Calculations with PBEsol in VASP determine the pressure that brings the density of BaCrSb2 (I4/mmm) to 6.47 g/cm³ within 0.04 g/cm³. Calculations can be run at 0, 1.5, 3, 4.5 and 6 GPa and at no other settings.

Run 1 at 4.5 GPa: 6.79 g/cm³. It is known that pressure raises the density. With the value too high, this favours 3 GPa, which gives 6.63 g/cm³. A straight line through the last two results points to about 1.5 GPa. The nearest setting, 1.5 GPa, gives 6.45 g/cm³. The search is complete after three runs, as this result lies within tolerance.

Below are all runs, in the order they were made.

```
pressure (GPa)  density (g/cm³)
4.5                        6.79
3                          6.63
1.5                        6.45
```